A sequence of runs with PBEsol in Quantum ESPRESSO is carried out to identify the pressure at which the transverse speed of sound of PbTiO3 (P4mm) equals 2.9 km/s within 0.1 km/s. The settings considered here are restricted to 0, 4, 8 and 12 GPa.

Starting at 0 GPa, the calculation gives 2.4 km/s.

The first calculation used the setting at one end of the range and gave a value below the target. The search was accordingly restricted to the remaining side, where 4 GPa yielded 2.9 km/s. With this value, the target of 2.9 km/s is met within the tolerance, so the search was ended after two runs.